The task is to find the share of P replaced by C at which MoP (WC type) has a density of 7.263 g/cm³, within 0.070 g/cm³. The calculations use r2SCAN in VASP 6.6.1. Runs are possible only at 0, 33.3, 66.7 and 100 %.

The first run, at 100 %, gives 8.637 g/cm³. At the extreme setting of the first run, the value is too high. This leaves settings on one side only. The search moves to 66.7 %. It gives 8.029 g/cm³. A linear estimate from the last two runs puts the target at about 25 %. The closest setting on offer is 33.3 %. It gives 7.637 g/cm³. Joined by a straight line, the last two runs reach the target at about 1 %. So the next run is at 0 %, the nearest setting available. It gives 7.301 g/cm³. This is within the tolerance. The search ends.